The aim was to find the biaxial strain in the (001) plane at which the density of ZrTiGe (Cmcm) reached 5.992 g/cm³ within 0.020 g/cm³. This was determined from RPBE calculations in the unnamed code. The grid of settings comprised -2.4, -1.2, 0, +1.2 and +2.4 % only.

Starting at 0 %, we obtained 6.189 g/cm³. The value obtained so far was too high. Since stretching a crystal usually lowers its density, the next run used +1.2 %, which gave 6.092 g/cm³. A straight line through the last two runs reached the target at about +2.4 %. The nearest available setting was +2.4 %, which gave 5.997 g/cm³. This lay close enough to the target of 5.992 g/cm³, and the search stopped after three runs.